Which pressure gives LiSn2BiO6 (R3) a lattice parameter a of 5.5165 Å, within 0.0050 Å? Runs with PET-MAD-S 1.6+D3(BJ) in UPET settle it. Runs can be done only at 0, 2, 4, 6 and 8 GPa.

We start at 2 GPa and obtain 5.5256 Å. So far the result is too high, and pressure usually shortens the lattice parameters. The search therefore moves to 4 GPa and obtains 5.5014 Å. The search ends without a match. 2 GPa and 4 GPa are adjacent settings whose results bracket 5.5165 Å, but neither is within the tolerance. Closest: 2 GPa, giving 5.5256 Å. A straight line between the two reaches the target near 2.8 GPa.